### Finding the share of Ga replaced by In that gives GaP (zinc blende) the density we want

Here we're looking for the share of Ga replaced by In that gives GaP (zinc blende) a density of 4.790 g/cm³, within 0.030 g/cm³. The calculations are done with PBEsol in Quantum ESPRESSO. Keep in mind that the choices are 0, 25, 50, 75 and 100 %. We can't do a run at any other setting.

Our first run is at 75 %, and it comes out at 4.672 g/cm³.

We're under the target. To see which way things go, we try 25 %, and that gives 4.358 g/cm³.

The linear estimate from the last two runs puts the target at about 94 %. At 100 %, the nearest option, we get 4.778 g/cm³.

So we're within the tolerance, and that ends the search.